# Selection of a crystal with a given minimum direct gap from a set of crystals of three elements

The task is to identify which of 12 crystals of three elements has a minimum direct gap of 1.072 eV within 0.200 eV. Candidates are calculated one after another with LDA, using Quantum ESPRESSO.

For each candidate, the volume per atom has been obtained in earlier calculations. These values are collected in the table below.

| candidate | structure | volume per atom (Å³) |
|---|---|---|
| NaYF4 | R-3m | 12.9 |
| MgHgS2 | R3m | 23.2 |
| ZnCd3Te4 | P-4m2 | 31.4 |
| Li8SnO6 | P6_3cm | 9.4 |
| Al2GaN3 | I-4m2 | 10.5 |
| MgCO3 | R-3c | 8.9 |
| MgSiN2 | P3m1 | 10.6 |
| HfSO | P2_13 | 14.7 |
| Mg4Te3Se | P3m1 | 30.5 |
| MgSiN2 | I-42d | 10.4 |
| ZrSiO4 | Pmmn | 9.8 |
| YInN2 | P3m1 | 16.0 |

Among crystals of three elements, earlier results indicate that the minimum direct gap is mostly smaller where the volume per atom is larger. This trend was used in selecting candidates. The first candidate is MgCO3, for which a minimum direct gap of 5.628 eV is obtained. A crystal with a larger volume per atom is required because the result lies above the target. ZnCd3Te4, with a volume per atom of 31.4 Å³, is calculated next and gives 0.691 eV. Assuming a linear relation between the last two points, the target corresponds to a volume per atom of roughly 29.7 Å³. Among the candidates left, Mg4Te3Se is closest at 30.5 Å³, and it yields 1.919 eV. No further candidate was identified. On the basis of the calculated values and the rule applied throughout the search, a volume per atom between 30.5 Å³ and 31.4 Å³ would be required, and no untried crystal lies in this range. The closest value obtained was 0.691 eV, for ZnCd3Te4.